It is to be determined at which strain along [0001] under uniaxial stress a Fermi velocity of 4.40 ×10⁵ m/s ± 0.01 ×10⁵ m/s is obtained for PdSe (NiAs type). PBE calculations are run in Quantum ESPRESSO for this. Runs can be performed at the following settings only: -1, 0, +1 and +2 %.

The search is started at 0 %, where 4.42 ×10⁵ m/s results. This is too high, and with one run it is not yet known which way to go. A second run is made at +2 %, giving 4.28 ×10⁵ m/s. The target lies between the results at 0 % and +2 %, so +1 % is tried next. It gives 4.35 ×10⁵ m/s. Between the neighbouring settings 0 % and +1 % the target of 4.40 ×10⁵ m/s is crossed, yet neither result falls within the tolerance. The best result, 4.42 ×10⁵ m/s, was obtained at 0 %. If a straight line is drawn between the two results, 4.40 ×10⁵ m/s is reached at about +0.3 %.